# A search by maximum zone-centre phonon frequency without LO shift among crystals that contain arsenic

Target: a maximum zone-centre phonon frequency without LO shift of 354.76 cm⁻¹, within 8.00 cm⁻¹. Candidates: 13 crystals that contain arsenic. Method: SevenNet-0 in SevenNet 0.13.0, one calculation at a time.

Earlier calculations give the bulk modulus of each candidate:

```
candidate    structure  bulk modulus (GPa)
AlIn4As5           I-4                  46
AlB4As4N           R3m                 133
Ga5Sb2As2P         R3m                  48
Al2Ga2Sb3As         Cm                  48
Al2In4Sb5As       P3m1                  42
Ga6AsP5             R3                  72
In4Sb2AsP          R3m                  39
GaInAsN           P3m1                  65
Al2GaSb2As        P3m1                  50
La2GaPt2As        Imm2                  94
EuSnAsN           P3m1                  52
KCo2SbAs          I4mm                  40
Na2CdFeAs2       P-4m2                  24
```

The choice rests on earlier results for crystals that contain arsenic. In these, the bulk modulus and the maximum zone-centre phonon frequency without LO shift mostly rise together. GaInAsN is calculated first. It gives 398.61 cm⁻¹. The last result is too high. So a crystal with a lower bulk modulus is next: EuSnAsN, with 52 GPa. It gives 356.79 cm⁻¹. This crystal matches the target 354.76 cm⁻¹. The search stops after two runs.